**Which biaxial strain in the (001) plane gives Cs2CuF6 (Fm-3m) the wanted volume per atom**

The goal is the biaxial strain in the (001) plane that brings the volume per atom of Cs2CuF6 (Fm-3m) to 19.58 Å³, with a tolerance of 0.03 Å³. The runs use PW91 in SIESTA. Our setup supports runs at -4.5, -3, -1.5 and 0 % only.

A first run at −3 % returns 19.79 Å³. The current result is too high, and stretching a crystal usually gives it more volume. The next run therefore uses −4.5 % and yields 19.57 Å³. The target of 19.58 Å³ is met within the tolerance, so no further run is needed.